Finding a crystal with a given density among crystals of space group Fm-3m that contain tungsten

Task: find which of 12 crystals of space group Fm-3m that contain tungsten had a density of 12.925 g/cm³, within 0.300 g/cm³. The density was calculated with r2SCAN in GPAW, one candidate at a time.

Candidates, with their mean atomic mass already known:

```
candidate,mean atomic mass (u)
Ba2MgWS6,67.52
Sr2NiWO6,51.38
Ba2WMoO6,65.04
Sr2CuWO6,51.86
Ba2ZnWO6,61.99
Ir7W,191.17
Sr2MnWO6,51.00
In3W,132.07
Ca2MgWO6,38.43
MgWPb2O6,71.85
Sr2MgWO6,47.94
Ba2MgWO6,57.88
```

For crystals of space group Fm-3m that contain tungsten, earlier results showed mean atomic mass and density rising together: where the mean atomic mass was higher, the density was mostly higher as well. The candidates were chosen accordingly.

The first crystal calculated was Sr2NiWO6, with a result of 6.958 g/cm³. Since the value was too low, the next candidate needed a higher mean atomic mass. In3W, at 132.07 u, was run and gave 10.502 g/cm³. From a straight line through the last two points, the target lay at a mean atomic mass of about 187.24 u. Ir7W, at 191.17 u, was the closest match left, and it gave 22.093 g/cm³. Stopped the search after three runs. The results and the search rule placed the mean atomic mass of the wanted crystal between 132.07 u and 191.17 u. No remaining candidate had a mean atomic mass in that range. The closest was In3W, with 10.502 g/cm³.